## Target entropy at 298 K for Ta (bcc): search over pressure

At which pressure does the entropy at 298 K of Ta (bcc) come to 42.21 J/(K·mol of atoms), within 0.20 J/(K·mol of atoms)? Calculations with PET-OMAD-S in UPET 0.3.1 are used to answer this. Runs can be performed at 0, 4, 8, 12 and 16 GPa, and at no other setting.

The first run, at 0 GPa, gives 43.13 J/(K·mol of atoms). The first run used the extreme setting at one end of the available range, and its value was already too high. Only settings on one side of it could therefore bring the value down, and the next run used 8 GPa, which gave 41.25 J/(K·mol of atoms).

The linear estimate from the last two runs is about 3.9 GPa. The run is made at 4 GPa, the nearest available setting, and gives 42.16 J/(K·mol of atoms). This meets the target within the tolerance. In total, three runs were needed.